This page records a search among 13 crystals of space group Imm2 that contain sulfur for a maximum zone-centre phonon frequency without LO shift of 332 cm⁻¹, within 5 cm⁻¹. Each candidate is calculated in turn with Stillinger-Weber in LAMMPS. For reference, mean nearest-neighbour distance is listed below for all candidates, taken from calculations made earlier.

```
candidate,mean nearest-neighbour distance (Å)
Zn3Hg2SeS4,2.4059
Cd5TeSe2S2,2.5788
Zn2CdHg2S5,2.4161
ZnHg2Te2S,2.5976
Hg7Se6S,2.6055
Zn5Te2SeS2,2.4733
Hg5SeS4,2.5444
Hg3TeSeS,2.6210
Zn3TeSeS,2.4575
Cd2HgSe2S,2.5796
Hg5TeSeS3,2.5854
ZnCd2Hg2S5,2.4769
Zn7Se6S,2.4252
```

The candidates were chosen with the help of a trend seen in earlier results for crystals of space group Imm2 that contain sulfur: where the mean nearest-neighbour distance is larger, the maximum zone-centre phonon frequency without LO shift is mostly lower.

A first calculation for Zn3TeSeS yields 426 cm⁻¹. The value lies above the target, and a candidate with a larger mean nearest-neighbour distance is taken: Hg3TeSeS (2.6210 Å), which gives 333 cm⁻¹. With this, the sought crystal is found, and no further candidates were calculated.